## Screening of crystals that contain hafnium for a chosen formation energy

We seek, among 10 crystals that contain hafnium, a crystal whose formation energy equals -1.537 eV/atom to within 0.080 eV/atom. Each candidate is computed in turn with SOGGA in VASP. Previously calculated values of the volume per atom for all candidates are collected in the table that follows.

| candidate | volume per atom (Å³) |
|---|---|
| ZrHfSiGeO8 (I-4m2) | 11.17 |
| ZrHf2CN2 (Imm2) | 11.73 |
| HfTi5Si4 (P4/m) | 15.15 |
| Hf3AlN2 (Immm) | 14.39 |
| Hf3GaN2 (Immm) | 13.86 |
| HfSi (Cmcm) | 16.52 |
| Hf3Si2 (P4/mbm) | 17.45 |
| Hf3BN2 (Immm) | 11.98 |
| HfSi3O8 (Immm) | 9.00 |
| ScHfSb (P4/nmm) | 21.99 |

Among crystals that contain hafnium, a larger volume per atom has mostly gone with a higher formation energy in earlier results. The choice of candidates follows this trend.

1. First in line is ScHfSb, with a formation energy of -0.729 eV/atom.
2. Next is Hf3Si2, whose volume per atom of 17.45 Å³ is smaller. Its result is -0.928 eV/atom.
3. Since the value is too high, Hf3AlN2 is tried next, having a smaller volume per atom of 14.39 Å³. It yields -0.970 eV/atom.
4. A smaller volume per atom is needed, and ZrHf2CN2 (11.73 Å³) is calculated next, returning -1.697 eV/atom.
5. Linear estimation from the latest pair suggests a volume per atom near 12.32 Å³, so Hf3BN2 (11.98 Å³) is next, yielding -1.581 eV/atom.

At -1.581 eV/atom, the value for Hf3BN2 satisfies the target.